# Mean nearest-neighbour distance of GeSiC2 (P3m1) tuned by biaxial strain in the (11-20) plane

Aim of this series: the biaxial strain in the (11-20) plane giving GeSiC2 (P3m1) a mean nearest-neighbour distance of 1.9486 Å within 0.0020 Å, found from runs with MACE-MPA-0 in MACE. Runs were possible only at 0, +1.2, +2.4 and +3.6 %.

The first run, at 0 %, gave 1.9332 Å. The value so far was too low. Since stretching a crystal usually moves its atoms apart, the next run used +1.2 %, on the side this pointed to, and gave 1.9472 Å. The search ended here, since the result was inside the tolerance. Total: two runs.